At which thickness of a film with (001) faces does the band gap of SiO2 (P4_12_12) reach 3.586 eV, within 0.020 eV? We answer this with PBE calculations in GPAW 26.7.0. We can only run the calculation at 5.3, 7.1, 8.9 and 10.7 Å. No other settings are available.

The first run, at 10.7 Å, gives 3.641 eV. The first setting lies at the end of the range. Its value is too high. So the search continues on the one side that is left, with 8.9 Å. This gives 3.574 eV. That is within the tolerance, so the search stops here.